The question here is which of 14 crystals of space group P4/mmm has a density of 5.6 g/cm³, within 0.2 g/cm³, where the density is calculated with optB88-vdW in SIESTA one candidate at a time. For guidance, the table below gives the known mean atomic mass of each candidate.

| candidate | mean atomic mass (u) |
|---|---|
| NaYAsBr | 66.7 |
| ZrTiCN | 41.3 |
| NaAs | 49.0 |
| CoIrSi4 | 60.6 |
| Mg2ZnCdO4 | 36.3 |
| BaSr2Sn3O9 | 54.2 |
| HfGeN2 | 69.8 |
| Ba2TaIrO6 | 74.4 |
| BaCa2Sn3O9 | 47.8 |
| NaSb | 72.4 |
| NaBi | 116.0 |
| Ba2TaOsO6 | 74.2 |
| InSb | 118.3 |
| Ba2ZrTiO6 | 51.0 |

To pick candidates, we rely on what earlier results for crystals of space group P4/mmm show: those with a higher mean atomic mass mostly also have a higher density.

For ZrTiCN, the first candidate, the calculation yields 6.0 g/cm³.

Because the result is too high, we choose Mg2ZnCdO4 next, whose mean atomic mass of 36.3 u is lower. Its value is 5.5 g/cm³.

This crystal meets the tolerance, and the search closes after two runs.